At what biaxial strain in the (100) plane is the volume per atom of NiCu3 (Cmmm) equal to 11.53 Å³, within 0.03 Å³? We answer with EAM runs in LAMMPS. Only the settings -2.4, -1.2, 0, +1.2 and +2.4 % can be used for runs.

We begin at 0 % and obtain 11.68 Å³. Because stretching a crystal usually gives it more volume, a result that is too high calls for -1.2 % next. It gives 11.52 Å³. The run at -1.2 % gives 11.52 Å³, close enough to 11.53 Å³. That ends the search after two runs. An interpolation between the runs gives about -1.13 % for exactly 11.53 Å³.